### Screening of crystals that contain gallium for transverse speed of sound

Which of 9 crystals that contain gallium has a transverse speed of sound of 3.905 km/s, within 0.080 km/s? The transverse speed of sound is calculated for one candidate at a time with PBEsol in the unnamed code. Earlier calculations provide the mean nearest-neighbour distance for every candidate, as shown below.

| candidate | structure | mean nearest-neighbour distance (Å) |
|---|---|---|
| Ga2InP3 | I-4m2 | 2.39 |
| MgGaInS4 | R3m | 2.43 |
| Ga3CuP2Se2 | P-4m2 | 2.36 |
| AlGa3O6 | Cm | 1.86 |
| GaP | wurtzite | 2.35 |
| Y2Sc5GaN8 | P4/mmm | 2.21 |
| Ga2Au | CdI2 type | 2.67 |
| MgGaInO4 | R3m | 1.99 |
| ScGaO3 | R3c | 1.96 |

In earlier results for crystals that contain gallium, those with a larger mean nearest-neighbour distance mostly showed a lower transverse speed of sound. Candidates are chosen with this in mind. Starting with GaP, the result is 3.549 km/s. To raise the result, MgGaInO4, with a smaller mean nearest-neighbour distance of 1.99 Å, is calculated next: 3.318 km/s. The result for MgGaInO4 moved away from the target, against the rule of thumb, so mean nearest-neighbour distance is not the only factor. Since the value is too low, AlGa3O6 follows, with its smaller mean nearest-neighbour distance of 1.86 Å. The result is 3.825 km/s. It is thus the crystal sought, found after three runs.